Target: a volume per atom of 16.7 Å³ for CuPdSi4 (R-3m), within 0.1 Å³. To get there, the share of Si replaced by Ge is changed and each run is calculated in the unnamed plane-wave code with r2SCAN+rVV10. We can set up runs at 0, 25, 50, 75 and 100 % and at no other setting.

At 0 % the result is 15.2 Å³. Too low on the first run, which already used an extreme setting. The remaining choices all lie on one side. Trying 50 %: 16.3 Å³.

The last two runs, joined by a straight line, put the target near 68 %. Next is 75 %, the nearest available, with 16.8 Å³. This meets the target of 16.7 Å³. Search ends.